# Screening crystals that contain iodine for a wanted maximum zone-centre phonon frequency without LO shift

Using UPET with PET-MAD-S 1.6, candidates among 14 crystals that contain iodine are calculated one by one until one has a maximum zone-centre phonon frequency without LO shift of 164 cm⁻¹, within 10 cm⁻¹. Each candidate already has a calculated bulk modulus. These are:

```
candidate  structure  bulk modulus (GPa)
LiCuIBr          R3m                  29
Cu4I3Cl           Cm                  47
CsPbIF2         Pmmm                  26
Li4IN           R-3m                  37
CsSr2AsI2      P-6m2                  21
CaAg2IN       P4/mmm                  62
Tl2IBr        P4/mmm                  20
Na3LiI4         R-3m                  19
CsSnI2Br        Pmmm                  17
RbPbIBrCl       Pmmm                  20
Hg2AsI           R3m                  27
NaSr2SiI        P4mm                  17
CaIF          P4/nmm                  34
Cs2LiGaI6     P4/mmm                  14
```

Among crystals that contain iodine, a higher bulk modulus mostly goes with a higher maximum zone-centre phonon frequency without LO shift, according to earlier results. The choice follows this.

Run 1 is CsPbIF2. Result: 277 cm⁻¹. Since the value is too high, a crystal with a lower bulk modulus is chosen next. This is CsSnI2Br, with 17 GPa, and it gives 111 cm⁻¹. The result lies below the target. The next candidate therefore has a higher bulk modulus: CsSr2AsI2, at 21 GPa, which gives 166 cm⁻¹. It meets the target of 164 cm⁻¹. This is the crystal sought.